**Dependence of the mean nearest-neighbour distance of SiGe (Ama2) on strain along [100] under uniaxial stress**

To locate the strain along [100] under uniaxial stress that brings the mean nearest-neighbour distance of SiGe (Ama2) to 2.3559 Å (tolerance 0.0004 Å), we carried out a series of LDA calculations with CP2K. Calculations are available only at the following settings: -1.6, -0.8, 0, +0.8 and +1.6 %.

The first setting, 0 %, gives a value of 2.3538 Å.

Because stretching a crystal usually moves its atoms apart, a value that is too low indicates on which side the target lies. The next run was therefore made at +0.8 % and yielded 2.3558 Å. The result is within the tolerance, so no further runs were required.